# Si (diamond): setting the volume per atom by share of Si replaced by C

The question is which share of Si replaced by C brings the volume per atom of Si (diamond) to 20.439 Å³, within 0.700 Å³. Calculations with PBEsol in GPAW answer it. The set of possible settings is limited to 0, 37.5, 62.5, 75 and 100 %.

The search starts at 75 %. The result is 7.948 Å³. Too low. A probe at 62.5 % is needed to find the direction. It yields 9.151 Å³.

The direction was right, the step too short. So the search continues to 37.5 %. The result is 12.520 Å³. The last step helped but fell short. At 0 %, further along, the result is 20.128 Å³. This is within the tolerance. The search ends.